**Crystals that contain niobium screened by density of states near the Fermi level**

Task: among 9 crystals that contain niobium, find one with a density of states near the Fermi level of 0.417 states/eV per atom (tolerance 0.020 states/eV per atom). Method: PBEsol, in VASP, one candidate per run.

Earlier calculations give the following values of mean nearest-neighbour distance for the candidates.

```
candidate	structure	mean nearest-neighbour distance (Å)
TaNbAl4Ni2	Cm	2.65
NbMoSi	Fmmm	2.56
Nb2Al2CN3	Cmmm	2.11
Nb4Si2CN	P-3m1	2.30
Ta3NbCN3	Cm	2.00
Nb5Te4	I4/m	2.78
NbPtSi2	Pmmm	2.65
HfNbRu4Si4	P4/mmm	2.46
ZrNbMo2Si4	Pmmm	2.57
```

Trend for crystals that contain niobium from earlier results: larger mean nearest-neighbour distance, mostly higher density of states near the Fermi level. The candidates are chosen accordingly.

Starting with NbPtSi2, the density of states near the Fermi level comes out as 0.568 states/eV per atom. Too high, so a crystal with a smaller mean nearest-neighbour distance is next: HfNbRu4Si4, with mean nearest-neighbour distance 2.46 Å. It gives 0.646 states/eV per atom. The result for HfNbRu4Si4 moved away from the target, against the rule of thumb. So mean nearest-neighbour distance is not all that counts. The search continues. Since the last result is too high, the next candidate has a smaller mean nearest-neighbour distance: Nb2Al2CN3, at 2.11 Å, giving 0.246 states/eV per atom. A straight line through the last two results puts the target at a mean nearest-neighbour distance of about 2.26 Å. Nearest among those left: Nb4Si2CN (2.30 Å), which gives 0.404 states/eV per atom. The target is 0.417 states/eV per atom, and this crystal meets it. Total: four runs.